**ZrHfSe4 (I-4m2): biaxial strain in the (001) plane required for a given volume per atom**

Task: find the biaxial strain in the (001) plane at which the volume per atom of ZrHfSe4 (I-4m2) reaches 25.82 Å³, within 0.04 Å³. Calculations use PBEsol in GPAW. The available settings are limited to 0, +0.75, +1.5 and +2.25 %, and no runs are possible in between.

Run 1 at +0.75 %: 25.51 Å³.

The result so far is too low, and stretching a crystal usually gives it more volume. On that basis the search continues with +2.25 %, which returns 26.08 Å³.

By a linear estimate the target lies at about +1.57 %. The nearest setting, +1.5 %, is run next and gives 25.80 Å³.

That meets the target of 25.82 Å³ within the set tolerance, so no further runs are needed.